Finding the biaxial strain in the (0001) plane that gives W3Mo5N8 (P-3m1) a chosen density

We want the biaxial strain in the (0001) plane at which W3Mo5N8 (P-3m1) has a density of 12.393 g/cm³, with a tolerance of 0.030 g/cm³. Each run is a PET-OMAD-S calculation in UPET. Only the following settings can be used in a run: -3, -2, -1 and 0 %.

The first setting tried is 0 %, which gives 11.980 g/cm³. The next run uses −1 % and gives 12.137 g/cm³. This choice follows from two facts: the value so far is too low, and stretching a crystal usually lowers its density. The linear estimate from the last two runs is about −2.6 %. At −3 %, the nearest available setting, the result is 12.464 g/cm³. We know the target lies between the results for −3 % and −1 %, so we run at −2 % in between. It gives 12.297 g/cm³. The target of 12.393 g/cm³ lies between the results of −3 % and −2 %. These two settings are neighbours, so there is nothing left to try between them, and neither result is within the tolerance. The closer result belongs to −3 %, at 12.464 g/cm³. By linear interpolation, the target would be reached at about −2.6 %.